This section finds, by LDA calculations in GPAW, the biaxial strain in the (0001) plane at which the minimum direct gap of Ga4SeS3 (P3m1) comes within 0.040 eV of 1.826 eV. Calculations are available only at -2.4, -1.6, -0.8 and 0 %.

An initial calculation at -0.8 % gives 1.542 eV. Below target, direction unknown. A second run at -2.4 % gives 1.952 eV.

A straight line through the last two runs reaches the target at about -1.91 %. The nearest available setting is -1.6 %, which gives 1.747 eV. No available setting reaches 1.826 eV within the tolerance. The two results that enclose it come from the neighbouring settings -2.4 % and -1.6 %. -1.6 % is the closer one, with 1.747 eV. Linear interpolation places the target at about -1.91 %.